# Finding the pressure that gives Ba2LaRuO6 (P-1) its wanted mean nearest-neighbour distance

This search asks at which pressure Ba2LaRuO6 (P-1) reaches a mean nearest-neighbour distance of 2.14 Å, within 0.01 Å. The unnamed code with PBEsol supplies the values. The available runs use 0, 4, 8 and 16 GPa, and nothing lies in between.

The first run, at 4 GPa, gives 2.12 Å.

The current result is too low. Since pressure usually brings the atoms closer together, the next run moves to 0 GPa, which gives 2.14 Å.

With 2.14 Å at 0 GPa, the result lies close enough to 2.14 Å, and the search ends after two runs.